At which biaxial strain in the (0001) plane does the mean nearest-neighbour distance of CuAu2Ge3 (P-3m1) reach 2.631 Å, within 0.001 Å? Calculations with PBE in VASP answer this. We can compute results at -0.75, 0, +0.75 and +1.5 %, and at no other setting.

At -0.75 %, the first run yields 2.615 Å.
The current result is too low. Because stretching a crystal usually moves its atoms apart, the search turned to 0 %, which gave 2.621 Å.
Drawing a straight line through the last two results gives about +1.25 %. The run at +1.5 %, the nearest setting, yields 2.630 Å.
The value falls within the tolerance. The search took three runs in all.